Question: which of the 9 crystals of three elements has a band gap of 2.1 eV, within 0.1 eV? I calculate the band gap with PW91 in VASP, one candidate at a time. Known mean atomic mass of each candidate:

| candidate | structure | mean atomic mass (u) |
|---|---|---|
| LiRhO2 | R-3m | 35.46 |
| Sc2GeTe4 | I-4m2 | 96.13 |
| GaInBi2 | P4/mmm | 150.63 |
| In2Ag3Sn2 | C2/m | 112.95 |
| ZrWN2 | R-3m | 75.77 |
| ScHgC2 | P4/nmm | 67.39 |
| YVO4 | I4_1/amd | 33.97 |
| LaAlO3 | P3m1 | 42.78 |
| ZnCdTe2 | P-4m2 | 108.25 |

For crystals of three elements, earlier results suggest that the band gap is mostly smaller where the mean atomic mass is higher. I pick candidates on that basis.

For In2Ag3Sn2, the first candidate, the band gap is 0.0 eV. Too low. I switch to a lower mean atomic mass, choosing YVO4 at 33.97 u: 2.8 eV. Taking the last two results as a straight line, the target lies at a mean atomic mass near 53.71 u, so I calculate LaAlO3 (42.78 u) next: 2.1 eV. It matches 2.1 eV within the tolerance, so this is the crystal I wanted.